# Selecting a crystal by shear modulus from a set of crystals that contain lanthanum

The task is to pick from 13 crystals that contain lanthanum the one whose shear modulus comes within 3.00 GPa of 30.67 GPa. Calculations with SevenNet-0 in SevenNet are run for one candidate at a time.

From earlier calculations we have the mean nearest-neighbour distance for each candidate. These values are shown below.

| candidate | structure | mean nearest-neighbour distance (Å) |
|---|---|---|
| La2ScAlO6 | Fm-3m | 2.0826 |
| NaLaTi2O6 | Fm-3m | 2.1127 |
| LaS | rock salt | 2.9385 |
| CaLaTiAlO6 | F-43m | 2.0645 |
| Ba2LaAsO6 | Fm-3m | 2.1603 |
| SrLa2SnO6 | P2_1/c | 2.1960 |
| BaLaNi2O6 | P4/mmm | 2.1157 |
| SrLaCu10 | P6/mmm | 2.6092 |
| La3TiAl2O9 | P-3m1 | 2.0670 |
| NaLaCd4P4 | P2/m | 2.6996 |
| LaLu3S4 | Pm-3m | 2.7582 |
| LaTaFe4Si4 | C2/m | 2.3399 |
| La2FeMoSi2 | P-4m2 | 2.6563 |

Earlier results for crystals that contain lanthanum show that mean nearest-neighbour distance and shear modulus mostly move in opposite directions, so that a larger mean nearest-neighbour distance tends to go with a smaller value of shear modulus. We use this to guide the choice among the candidates.

For La3TiAl2O9, our first candidate, the result is 70.65 GPa. This is too high, so we turn to a crystal with a larger mean nearest-neighbour distance: SrLaCu10, whose mean nearest-neighbour distance is 2.6092 Å. It gives 30.15 GPa. The result meets the condition, so this is the crystal sought, found after two runs.